We sought which of 13 crystals that contain gallium has a Debye temperature of 183.8 K, within 10.0 K, calculating the Debye temperature one candidate at a time with SevenNet-l3i5 in SevenNet. For each candidate, the table below gives the mean nearest-neighbour distance obtained in earlier calculations.

```json
[
  {"candidate": "Ga2In3Sb3As2", "structure": "Cm", "mean nearest-neighbour distance (Å)": 2.65},
  {"candidate": "Ga3InCu4O8", "structure": "P-3m1", "mean nearest-neighbour distance (Å)": 1.91},
  {"candidate": "La2ScGaO6", "structure": "C2/m", "mean nearest-neighbour distance (Å)": 2.09},
  {"candidate": "Al2GaIn5Sb5P3", "structure": "Pm", "mean nearest-neighbour distance (Å)": 2.60},
  {"candidate": "Al2Ga2InSb5", "structure": "C2", "mean nearest-neighbour distance (Å)": 2.71},
  {"candidate": "AlGaIn2O4", "structure": "P-3m1", "mean nearest-neighbour distance (Å)": 2.07},
  {"candidate": "ScAlGaInO6", "structure": "R3", "mean nearest-neighbour distance (Å)": 1.97},
  {"candidate": "AlGaInN3", "structure": "P2_1", "mean nearest-neighbour distance (Å)": 1.96},
  {"candidate": "ZnGaCu2", "structure": "P4/mmm", "mean nearest-neighbour distance (Å)": 2.63},
  {"candidate": "AlGa2Sb2As", "structure": "P3m1", "mean nearest-neighbour distance (Å)": 2.59},
  {"candidate": "Ga2SbAs", "structure": "P-4m2", "mean nearest-neighbour distance (Å)": 2.56},
  {"candidate": "YGaO3", "structure": "R3c", "mean nearest-neighbour distance (Å)": 2.02},
  {"candidate": "Al3GaIn4S12", "structure": "R3", "mean nearest-neighbour distance (Å)": 2.45}
]
```

Earlier results for crystals that contain gallium show that those with a larger mean nearest-neighbour distance mostly have a lower Debye temperature. This guides the choice among the candidates.

1. The first candidate is AlGaInN3, with a calculated Debye temperature of 541.0 K.
2. As the result is too high, Ga2In3Sb3As2 was taken next because of its larger mean nearest-neighbour distance, 2.65 Å, and it gives 191.1 K.

This matches the target of 183.8 K within the tolerance, so this crystal is the one in question.